# A crystal with a set density of states near the Fermi level, sought among crystals of space group I4/mmm that contain platinum

Target: a density of states near the Fermi level of 0.941 states/eV per atom, within 0.070 states/eV per atom, among 16 crystals of space group I4/mmm that contain platinum. Each candidate is calculated in turn with PBEsol in FLEUR. Relaxation of the structures was done earlier, with r2SCAN, a different method. The mean atomic mass of each candidate is already known and is listed below.

```
candidate,mean atomic mass (u)
PdPt3,172.9
AgPt3,173.3
PdPt2,165.5
VPt8,179.1
LiPt8,174.2
Pt2Rh,164.4
Cu2Pt,107.4
AlCuPt2,120.2
NbAl5Pt2,77.2
Pt2Si,139.4
CuPt8,180.5
AuPt2,195.7
ZrPt8,183.5
LaPt2B2C,93.8
Cu3Pt,96.4
AgPt2,166.0
```

Earlier results for crystals of space group I4/mmm that contain platinum show that those with a higher mean atomic mass mostly have a higher density of states near the Fermi level. This was used to guide the choice.

Pt2Si is calculated first. Its density of states near the Fermi level comes out as 0.252 states/eV per atom. Since the last value falls short of the target, a candidate with a higher mean atomic mass is chosen. ZrPt8 (183.5 u) gives 0.933 states/eV per atom. The crystal sought has been found.